Goal: find the share of Ni replaced by Fe at which Ni3C (R-3c) has a lattice parameter a of 4.578 Å, within 0.001 Å. We use PET-OMat-S calculations in UPET. The data set covers 0, 33.3, 66.7, 83.3 and 100 % and no other settings.

The first run, at 100 %, gives 4.629 Å.
The first result, from an end setting, was too high. Settings on one side are all that is left. We try 83.3 % next. The result is 4.619 Å.
The last two runs give a linear estimate of about 15 %. The next run is at 0 %, the nearest available setting. It gives 4.576 Å.
Since the target lies between the runs at 0 % and 83.3 %, we try 66.7 %. The result is 4.608 Å.
The target lies between the results at 0 % and 66.7 %. So the next run is at 33.3 %, between them. It gives 4.578 Å.
This is close enough to 4.578 Å. The search is complete.